Calculations with SevenNet-0 in SevenNet tell us at which share of Sn replaced by Pb the density of CsSnI3 (cubic perovskite) equals 4.410 g/cm³ within 0.020 g/cm³. The available runs use 0, 33.3, 66.7 and 100 %, and nothing lies in between.

The search begins at 100 %, which gives 4.573 g/cm³. The search starts at the end of the available range, but the value there is too high. As a result, every remaining candidate lies on one side, and 33.3 % comes next. It yields 4.353 g/cm³. With the target between the results at 33.3 % and 100 %, the next setting is 66.7 %. It returns 4.461 g/cm³. No available setting meets the target of 4.410 g/cm³. The neighbouring settings 33.3 % and 66.7 % bracket it, yet both miss the tolerance. Of the two, 66.7 % comes closest at 4.461 g/cm³, and a linear interpolation places the target near 51 %.

All runs from the steps above appear in the table below, in the sequence in which they take place.

| share replaced (%) | density (g/cm³) |
|---|---|
| 100 | 4.573 |
| 33.3 | 4.353 |
| 66.7 | 4.461 |